The minimum direct gap of Sn2TeS3 (C2) as a function of pressure

The study seeks the pressure at which Sn2TeS3 (C2) has a minimum direct gap of 1.664 eV, within 0.010 eV. We run r2SCAN in VASP to find it. Runs are available at 0, 0.5, 1 and 1.5 GPa and at no other setting.

Our first run uses 0 GPa and returns 1.875 eV. With the first run at an end setting already too high, the search continues in the one direction left open. It tries 1 GPa and obtains 1.667 eV. With this the search reaches 1.664 eV within the tolerance and stops.